Among 13 crystals that contain tantalum, one with an elastic constant C33 of 346.14 GPa, within 10.00 GPa, is sought. The elastic constant C33 is calculated for one candidate at a time at the PET-OMat-S level with UPET. Below, the candidates are given with the formation energy known from earlier calculations.

```json
[
  {"candidate": "TiTaSi2", "structure": "P4/mmm", "formation energy (eV/atom)": -0.277},
  {"candidate": "TiTaRe2", "structure": "P4mm", "formation energy (eV/atom)": -0.225},
  {"candidate": "ZrTaNb2N4", "structure": "P4mm", "formation energy (eV/atom)": -1.166},
  {"candidate": "TiTa3N2", "structure": "P3m1", "formation energy (eV/atom)": -1.001},
  {"candidate": "HfTaAl3C4", "structure": "P-6m2", "formation energy (eV/atom)": -0.426},
  {"candidate": "TiTaAlRu", "structure": "P4mm", "formation energy (eV/atom)": -0.332},
  {"candidate": "TaCuRhRu", "structure": "P4mm", "formation energy (eV/atom)": -0.277},
  {"candidate": "TaVC2", "structure": "P4/mmm", "formation energy (eV/atom)": -0.517},
  {"candidate": "Ta6Al7", "structure": "R-3m", "formation energy (eV/atom)": -0.249},
  {"candidate": "TaFeN2", "structure": "P-6m2", "formation energy (eV/atom)": -0.491},
  {"candidate": "HfTaNb2N4", "structure": "P-6m2", "formation energy (eV/atom)": -1.254},
  {"candidate": "Zr3TaN4", "structure": "R-3m", "formation energy (eV/atom)": -1.602},
  {"candidate": "ZrTa5C6", "structure": "P-3m1", "formation energy (eV/atom)": -0.704}
]
```

In previous results for crystals that contain tantalum, the formation energy and the elastic constant C33 tend to move in opposite directions, so a higher formation energy is taken to indicate a lower elastic constant C33 when candidates are selected.

Calculation of the first candidate, TaVC2, gives 630.50 GPa. The result lies above the target, and the next candidate is therefore TiTaRe2, whose formation energy is higher at -0.225 eV/atom. A value of 336.83 GPa is obtained. This result is within the tolerance, so this crystal was identified as the one sought.